Pressure needed for a given lattice parameter a in AuBr (I4_1/amd)

The aim is to find the pressure at which AuBr (I4_1/amd) has a lattice parameter a of 6.734 Å, within 0.040 Å. Method: PBE in ABINIT 10.8.3. The search is limited to 0, 2, 4 and 6 GPa, as runs at other settings are not possible.

At 0 GPa the result is 7.455 Å.

4 GPa comes next, because pressure usually shortens the lattice parameters and the value so far is too high. It gives 6.752 Å. Close enough to the target. Search finished after two runs.